# Choosing the strain along [100] under uniaxial stress that gives Ni9Sn2Sb (I4/mmm) its target uniaxial stress

Find the strain along [100] under uniaxial stress that brings the uniaxial stress of Ni9Sn2Sb (I4/mmm) to -3.6 GPa within 0.3 GPa. Calculations use PBE in VASP. Restrict the search to -3, -1.5, +1.5 and +3 %, since these are the only settings at which runs can be carried out.

A first calculation at -1.5 % yields -1.8 GPa.

So far the result is too high, and more stretching needs more tensile stress. This points to -3 %, where we obtain -3.5 GPa.

This falls within the tolerance, which ends the search.